**Setting the minimum direct gap of Pt2Sn2SeS7 (Cm): a search over strain along [100] under uniaxial stress**

Target: a minimum direct gap of 1.076 eV for Pt2Sn2SeS7 (Cm), within 0.020 eV. Variable: strain along [100] under uniaxial stress. Method: PBE+D3(BJ) in VASP. The available settings are limited to -3, -1.5, 0, +1.5 and +3 %.

The first run, at -3 %, gives 1.006 eV. The first run used the setting at one end of the range, and its value came out too low. That leaves only the settings on one side, so 0 % is tried next. It gives 1.167 eV.

A straight line through the last two runs reaches the target at about -1.7 %. The nearest available setting, -1.5 %, gives 1.076 eV. The target was 1.076 eV. This result is within tolerance, and the search stops here.